**Determination of the pressure at which Na2CuCl3 (P-3m1) attains a prescribed mean nearest-neighbour distance**

For Na2CuCl3 (P-3m1), the pressure is sought at which the mean nearest-neighbour distance equals 2.615 Å within a tolerance of 0.008 Å. The calculations are done with PET-MAD-S 1.6 in UPET. A run may be performed at each of the settings 0, 3, 6 and 12 GPa, but at no other setting.

The search begins at 0 GPa, where the result is 2.677 Å.

The result so far is too high, and since pressure usually brings the atoms closer together, the setting 6 GPa is the appropriate next step. It gives 2.577 Å.

Taking the last two runs and assuming a straight line, the target is expected near 3.7 GPa. The nearest possible setting is 3 GPa, and it gives 2.620 Å.

The target is thus met within the tolerance, and the search concludes after three runs.

The table below summarises every run described so far, arranged in the order of execution.

```
pressure (GPa)  mean nearest-neighbour distance (Å)
0                                             2.677
6                                             2.577
3                                             2.620
```